The goal is a band gap of 0.7 eV, within 0.1 eV, among 8 crystals that contain germanium. Each candidate is calculated in turn, using BLYP in VASP 6.6.1. The table below lists the mean atomic mass of each candidate, which is already known.

\begin{tabular}{lr}
\hline
candidate & mean atomic mass (u) \\
\hline
SiGe (zinc blende) & 50 \\
SiGe (P3m1) & 50 \\
GeO2 (rutile) & 35 \\
HfGeO4 (Cmmm) & 53 \\
Ti3TaSi2Ge2 (Pmmm) & 66 \\
GeSiC2 (R3m) & 31 \\
SiGe (Pmma) & 50 \\
Si2GeO6 (C222) & 25 \\
\hline
\end{tabular}

Earlier results for crystals that contain germanium show that those with a higher mean atomic mass mostly have a smaller band gap. This guides the choice of candidates.

Starting from SiGe (P3m1), the calculated band gap is 0.3 eV. Since the result falls short, the next pick has a lower mean atomic mass: GeO2 at 35 u, yielding 0.8 eV. With this result, the crystal that was looked for is found after two runs.